The exercise asked which of 11 crystals of four elements had an elastic constant C11 of 174.81 GPa, within 10.00 GPa. The elastic constant C11 was calculated with PBEsol in VASP 6.6.1, one candidate at a time.

Before the search, we gathered the formation energy of each candidate from earlier calculations:

```
candidate    structure  formation energy (eV/atom)
AlGaIn2O6        P-6m2                      −2.101
MgAgPdSn         F-43m                      −0.422
GaIn2Cu3O6       P-3m1                      −1.218
NiPdSiGe          P4mm                      −0.405
Ta2VWC2           P3m1                      −0.482
Na3LuCdSe4       P-43m                      −0.908
ScAl2GaO6           R3                      −2.937
Al4GaSb2As3      I-4m2                      −0.278
MnCdTeSe           R3m                      −0.239
In2CuAsTe2       I-4m2                      −0.212
GaInAg2Te4         I-4                      −0.223
```

For crystals of four elements, earlier results indicated that a higher formation energy mostly went with a lower elastic constant C11. We used this to choose among the candidates.

1. The first candidate was Na3LuCdSe4, whose elastic constant C11 came out as 51.81 GPa.
2. The last value fell short of the target, so AlGaIn2O6, with its lower formation energy of −2.101 eV/atom, was calculated next, giving 289.07 GPa.
3. Treating the last two results as lying on a straight line suggested a formation energy of about −1.526 eV/atom, so GaIn2Cu3O6, with −1.218 eV/atom, was calculated next, yielding 180.27 GPa.

This crystal met the target within the tolerance, and the search ended after three runs.